Find, among 8 films with (11-20) faces, one with an electron affinity of 3.9 eV within 0.1 eV. Each candidate is calculated in turn with PBE in VASP. Below, band gap for each candidate, taken from earlier calculations.

```
candidate          crystal structure             film  band gap (eV)
Zr2NiPtSn2(11-20)                R3m            4.4 Å          0.249
In5AsP4(11-20)                   R3m            4.2 Å          1.770
Al2CuAgO4(11-20)               P-6m2            7.3 Å          1.016
AlCuO2(11-20)               P6_3/mmc            4.3 Å          1.299
ZnHgTeS(11-20)                  P3m1            8.6 Å          1.140
AlN(11-20)                  wurtzite            6.3 Å          2.763
SiGe(11-20)                 wurtzite  3.9 Å, H-capped          2.954
Hg5Te2Se2S(11-20)                R3m            4.5 Å          1.188
```

Use the trend found earlier for films with (11-20) faces: a larger band gap mostly means a smaller electron affinity.

First, AlCuO2(11-20). Its electron affinity comes out as 3.4 eV. The result is below the target, so we move to a smaller band gap and take Zr2NiPtSn2(11-20), at 0.249 eV. Result: 3.9 eV. This is the one looked for. It agrees with 3.9 eV within the tolerance.